This entry searches 12 crystals that contain gallium for a band gap of 1.0 eV within 0.1 eV, calculating one candidate at a time by RPBE in GPAW 26.7.0. The structures used here had been relaxed beforehand with PBEsol, not with the method of the calculations themselves. For every candidate I already have the mean atomic mass, as the following table shows.

| candidate | structure | mean atomic mass (u) |
|---|---|---|
| Sc3GaO6 | R3 | 30 |
| Al2GaB2N5 | Cm | 22 |
| GaIn2As3 | I-4m2 | 87 |
| Zr3Ga2 | P4/mbm | 83 |
| GaIn2P3 | Imm2 | 65 |
| Sc3GaIn2N6 | Pm | 43 |
| Ga2B3P5 | Imm2 | 33 |
| AlGaIn2Se6 | Cm | 80 |
| AlGaIn2Sb4 | P-42m | 102 |
| Ga3InSb4 | P-4m2 | 101 |
| Al2Ga4SbP5 | Cm | 51 |
| NaGaO2 | R-3m | 31 |

I choose candidates with the help of earlier results for crystals that contain gallium: in these, the mean atomic mass and the band gap mostly move in opposite directions, so a higher mean atomic mass points to a smaller band gap.

1. The first candidate is AlGaIn2Se6, and its band gap comes out as 0.7 eV.
2. The result stays under the target, so the next candidate should have a lower mean atomic mass. For GaIn2P3, with 65 u, I get 1.0 eV.

The search is complete after two runs, since this is the crystal sought.